### Search among crystals of space group P4mm for a target density

This section searches 10 crystals of space group P4mm for a density of 7.893 g/cm³, within 0.200 g/cm³. Each candidate is calculated in turn with PET-OMat-S in UPET.

The candidates and their known mean atomic mass are listed below.

```
candidate,mean atomic mass (u)
HfPbO3,86.74
InCuO2,52.59
CrTeO6,34.45
Rb2Li2SeS,49.31
Cd3Pb3Se4S2,111.57
ZrNb5CN5,53.15
Sr2NbGaN4,49.24
MnFeCo3Pt3,109.10
Co2Pd2IrSi5,66.34
K2TaVO6,40.61
```

For crystals of space group P4mm, earlier results link mean atomic mass and density. A higher value of one mostly comes with a higher value of the other. The choice of candidates follows this.

1. A first calculation for HfPbO3 yields a density of 9.928 g/cm³.
2. This is above the target. The next crystal is Co2Pd2IrSi5, whose mean atomic mass of 66.34 u is lower. It gives 8.685 g/cm³.
3. By a straight line through the last two points, the target lies near a mean atomic mass of 53.34 u. Of the candidates left, ZrNb5CN5 is closest, with 53.15 u. It yields 7.765 g/cm³.

The tolerance is met. The search ends after three runs.